We searched for the strain along [100] under uniaxial stress that gave Al3CoCuRu (Amm2) a mean nearest-neighbour distance of 2.524 Å, within 0.001 Å. The calculations used CHGNet 0.3.0 in the chgnet package. The answer had to come from runs at -2.4, -1.2, 0, +1.2 and +2.4 %. Those were the only settings allowed.

At 0 %, the first run gave 2.514 Å. Stretching a crystal usually moves its atoms apart. The value so far was too low, so this fixed the side to search. We ran +1.2 % and obtained 2.519 Å. A straight line through the last two runs reached the target at about +2.4 %. The nearest available setting was +2.4 %. It gave 2.524 Å. That fell within the tolerance. No further run was needed.